The target is a volume per atom of 11.32 Å³ for ZnNiCu2 (P4/mmm), within 0.05 Å³, and the variable to adjust is the pressure. Each run was a calculation with PBE in VASP 6.6.1. It should be said that runs could only be carried out at 0, 4, 8 and 12 GPa, and no intermediate settings were considered.

I started at 0 GPa, which gives 12.05 Å³.
It is known that pressure lowers the volume per atom. As the result up to this point was too high, this pointed towards 8 GPa, which gave 11.47 Å³.
Moving in the same direction but further, to 12 GPa, gives 11.23 Å³.
Although 11.32 Å³ falls between the results for the adjacent settings 8 GPa and 12 GPa, neither result is within the tolerance, so no suitable setting was found. The best available is 12 GPa, which gives 11.23 Å³. A linear estimate between the two places the target at about 10.5 GPa.